The task is to determine the share of Si replaced by Ge that brings the lattice parameter c of W2MoSi6 (C222) to 6.65 Å within 0.01 Å. All runs use PET-MAD-S 1.6+D3(BJ) in UPET. Runs are available only at the following settings: 0, 33.3, 50, 83.3 and 100 %.

Run 1 at 100 %: 6.73 Å. Result of the first run, made at an extreme setting: too high. This leaves settings on one side only. 50 % is run next and gives 6.65 Å. This satisfies the tolerance, so no further runs are needed. Total: two runs.